### Search over strain along [110] under uniaxial stress for a chosen density of NaAu2 (cubic Laves)

Target: a density of 11.446 g/cm³ for NaAu2 (cubic Laves), within 0.007 g/cm³. Calculations with PBEsol in SIESTA 5.4.2 search over strain along [110] under uniaxial stress. Only the settings -1.5, -0.75, 0, +0.75 and +1.5 % are available for runs.

Run one: 0 %, with 11.424 g/cm³.

It is known that stretching a crystal usually lowers its density. With the current value too low, the next setting is -1.5 %, giving 11.498 g/cm³.

The last two runs, joined by a straight line, point to about -0.45 %. -0.75 % is the closest available and gives 11.461 g/cm³.

No setting meets the target of 11.446 g/cm³. It lies between the results of the neighbouring settings -0.75 % and 0 %, but neither is within tolerance. The closest is -0.75 %, at 11.461 g/cm³. A straight line between the two results reaches the target at about -0.45 %.